**Picking out one of the crystals that contain lithium by its minimum direct gap**

Out of 11 crystals that contain lithium, which one has a minimum direct gap of 2.49 eV within 0.10 eV? Candidates are calculated one at a time with PBEsol in GPAW 26.7.0 with local orbitals to answer this. The geometries used here come from an earlier relaxation with PBE. The mean atomic mass is already known for every candidate and is listed below.

| candidate | structure | mean atomic mass (u) |
|---|---|---|
| LiGaAs2O7 | C2 | 30.8 |
| Li3PO4 | Pmn2_1 | 14.5 |
| LiScAs2O7 | C2 | 28.5 |
| NaLiNbPS6 | R3 | 34.6 |
| Li3VO4 | Pmn2_1 | 17.0 |
| LiAlAs2O7 | C2 | 26.9 |
| NaLiNbSbS6 | R3 | 43.7 |
| NaLiNb2O6 | Cmmm | 31.2 |
| NaLiTa2O6 | Cmmm | 48.8 |
| LiNbS2 | P6_3/mmc | 41.0 |
| NaLiNbVS6 | R3 | 36.6 |

Since earlier results for crystals that contain lithium show that a higher mean atomic mass mostly comes with a smaller minimum direct gap, that relation is used to decide which candidate to try.

For the first candidate, LiAlAs2O7, the calculated minimum direct gap is 3.03 eV. As the result lies above the target, the search continues with NaLiNb2O6, where the mean atomic mass is higher at 31.2 u, and obtains 1.83 eV. The last two results, joined by a straight line, suggest a mean atomic mass of about 28.8 u. That makes LiScAs2O7 the next choice, with 28.5 u, and it returns 3.49 eV. From a straight line through the last two points, the target should lie at a mean atomic mass of around 30.1 u. LiGaAs2O7, at 30.8 u, is the closest of those left and gives 2.52 eV. This is the one we were after, which ends the search after four runs.